For Mg2ZnCd4Se7 (R3m), the strain along [0001] under uniaxial stress that brings the mean nearest-neighbour distance to 2.5683 Å within 0.0009 Å was sought through calculations with PET-OMAD-S in UPET. Only the values 0, +1, +2 and +3 % can be sampled in the calculations.

The calculation at +2 %, the first of the series, gave 2.5753 Å. The result up to this point was too high. This, together with the fact that stretching a crystal usually moves its atoms apart, led to +1 % being calculated next, and 2.5708 Å was obtained. By a linear estimate, the target is reached at about +0.4 %. The run at the nearest setting, 0 %, yielded 2.5663 Å. Between 0 % and +1 %, two neighbouring settings, the target of 2.5683 Å is passed, but neither result lies within the tolerance. The nearer one belongs to 0 % and amounts to 2.5663 Å. On a straight line between the two, the target would be reached at about +0.4 %.